Which of 16 crystals of space group Cmmm has a formation energy of -2.66 eV/atom, to within 0.10 eV/atom? We calculate the formation energy for one candidate at a time, using PBE in CP2K 2026.2. We start from what earlier calculations have already established, namely the volume per atom of each candidate, given in the table that follows.

```
candidate	volume per atom (Å³)
W2MoS8O	26.814
InPO4	10.456
Sr2Br2O	27.597
YTaO4	13.376
CaAl8InCo2	18.314
NaLiTa2O6	11.738
In4Sb3As	27.024
Sr3Hf2SnO9	14.081
ZrHfCo4Si4	13.405
ZrTeO4	14.219
Ge4SeS3	20.857
NbW5	16.347
W2TeO9	15.361
ZrHfCo4Ge4	14.712
NbBiN2Cl2	19.333
MoTe2Se9	39.239
```

The search is guided by a trend seen in earlier results for crystals of space group Cmmm. In these, the ones with a larger volume per atom mostly have a higher formation energy as well. Beginning with Sr2Br2O, we find -2.27 eV/atom. This is too high, so we turn to a crystal with a smaller volume per atom: W2MoS8O, whose volume per atom is 26.814 Å³. It gives -0.13 eV/atom. The step to W2MoS8O went against the rule of thumb and away from the target. The volume per atom alone does not settle the matter, so we go on. We are above the target and therefore move to a smaller volume per atom. For NaLiTa2O6, at 11.738 Å³, we find -2.72 eV/atom. With this result the search ends, since the crystal matches the target of -2.66 eV/atom.